# Finding a crystal with the wanted bulk modulus among crystals that contain germanium

The question was which of 9 crystals that contain germanium had a bulk modulus of 210 GPa, within 6 GPa. I calculated the bulk modulus for one candidate at a time with LDA in VASP. I started from the volume per atom values that earlier calculations had produced for the candidates:

| candidate | structure | volume per atom (Å³) |
|---|---|---|
| Co2NiGe2 | P3m1 | 12.2 |
| GeTe | R3m | 25.8 |
| Cd2Ge | antifluorite | 22.0 |
| GeSnO3 | cubic perovskite | 12.7 |
| TiTaGe2 | Amm2 | 15.9 |
| HfGeO4 | I-4m2 | 12.0 |
| Ru3Ge | Cu3Au type | 13.4 |
| GeSe | R3m | 21.4 |
| AlNi4Ge3 | Im-3m | 12.0 |

I relied on a trend seen in earlier results for crystals that contain germanium: a larger volume per atom mostly came with a lower bulk modulus.

1. The search began with GeTe, for which I got 48 GPa.
2. That was too low, so I took a crystal with a smaller volume per atom next: TiTaGe2, with a volume per atom of 15.9 Å³. It gave 167 GPa.
3. The last two points, on a straight line, pointed to a volume per atom of about 12.3 Å³. Among the remaining crystals, Co2NiGe2 with 12.2 Å³ was closest. It gave 206 GPa.

Since that was close enough to 210 GPa, this crystal was the one sought.